# Searching crystals of space group P4/nmm that contain oxygen for a target minimum direct gap

Among 11 crystals of space group P4/nmm that contain oxygen, we look for a minimum direct gap of 3.41 eV within 0.20 eV, computing each candidate with HSE06 in VASP. A relaxation with PBEsol precedes these calculations and fixes the structures. For each candidate we already know the mean atomic mass, given below:

| candidate | mean atomic mass (u) |
|---|---|
| LaCuSO | 62.6 |
| NbPO5 | 29.1 |
| LaCuSeO | 74.4 |
| CuBiSeO | 91.9 |
| TaVO5 | 44.6 |
| RbAgO | 69.8 |
| Na2ScH4ClO4 | 16.2 |
| Na2GaH4ClO4 | 18.3 |
| LaOF | 58.0 |
| Na2BH4ClO4 | 13.4 |
| NaAgO | 49.0 |

Among crystals of space group P4/nmm that contain oxygen, a higher mean atomic mass has mostly gone together with a smaller minimum direct gap in earlier results, and the search makes use of this.

We start with Na2GaH4ClO4. The calculation gives 6.12 eV.

Too high. Next comes NaAgO, with a higher mean atomic mass of 49.0 u. We obtain 0.57 eV.

The last two results define a line that meets the target at a mean atomic mass of roughly 33.3 u. We choose NbPO5, with 29.1 u, and get 5.24 eV.

From a linear estimate through the last two points, the target lies at a mean atomic mass of about 36.9 u. TaVO5, at 44.6 u, comes closest and returns 3.28 eV.

The result lies within the tolerance. We take this crystal as the answer and end the search.